Matching a wanted density across crystals of space group Fm-3m

Which of 12 crystals of space group Fm-3m has a density of 5.4 g/cm³, within 0.2 g/cm³? We calculate the density for one candidate at a time, with LDA in VASP 6.6.1. Each candidate comes with a known mean atomic mass, listed below.

```
candidate	mean atomic mass (u)
Li3Pb	57
ZnHg3	167
ScZn3	60
K2LiAsF6	27
KCd3	94
NaCa3	36
Cs2YTlF6	67
MgZrF6	29
Rb3Ba	98
ZnIn3	102
SrCa3	52
Rb2NaGaCl6	48
```

Among crystals of space group Fm-3m, a higher mean atomic mass mostly goes with a higher density, as earlier results show. This guides our next pick. We start with SrCa3. The result is 2.2 g/cm³. Below the target. Next comes KCd3, with a higher mean atomic mass of 94 u. It gives 6.4 g/cm³. This is too high. So we pick a crystal with a lower mean atomic mass: Cs2YTlF6, with 67 u. It gives 5.4 g/cm³. This is within the tolerance of the target, and the search stops after three runs.